This entry records the search for a crystal, among 16 films that contain magnesium, with a surface energy of 0.81 J/m², within 0.06 J/m². The surface energy is calculated with r2SCAN in the unnamed plane-wave code, one candidate at a time.

For each candidate, the mean nearest-neighbour distance is available from earlier work and appears in the table below.

| candidate | crystal structure | film | mean nearest-neighbour distance (Å) |
|---|---|---|---|
| MgCdHg3S5(100) | Imm2 | 4.1 Å | 2.4434 |
| MgSi(010) | P-1 | 17.3 Å | 2.5619 |
| MgCd2O3(11-20) | P3m1 | 3.5 Å | 1.9603 |
| MgMoN2(11-20) | P6_3/mmc | 4.3 Å | 1.9190 |
| MgZn2Cd2Te5(11-20) | R3m | 8.9 Å | 2.6793 |
| MgCdSe2(11-20) | R3m | 8.6 Å | 2.5472 |
| MgSc2GeO6(010) | P2_1/c | 8.0 Å | 1.9104 |
| MgGeP2(010) | Pna2_1 | 8.2 Å | 2.3279 |
| Mg2Cd2HgTeSe4(100) | C2 | 9.7 Å | 2.5741 |
| Mg3ZnIn2(010) | P-62m | 5.0 Å | 2.9394 |
| MgPb(10-10) | R-3m | 9.3 Å | 2.9935 |
| MgSn2Pb2Se5(010) | Imm2 | 12.0 Å | 2.7536 |
| MgBi2O6(100) | P4_2/mnm | 4.9 Å | 2.0277 |
| Na4MgTe2Cl2(100) | I4/mmm | 8.8 Å | 2.7632 |
| MgZnSe2(11-20) | P3m1 | 8.3 Å | 2.4371 |
| MgTiO3(0001) | R-3 | 4.6 Å | 1.8962 |

For films that contain magnesium, previous results show a tendency for the surface energy to be lower where the mean nearest-neighbour distance is larger. This is used to guide the search.

For the first candidate, MgGeP2(010), the calculation yields 0.69 J/m². This lies below the target. With its smaller mean nearest-neighbour distance of 1.9603 Å, MgCd2O3(11-20) is calculated next and gives 0.84 J/m². This crystal therefore meets the target of 0.81 J/m² within the tolerance and is the one sought.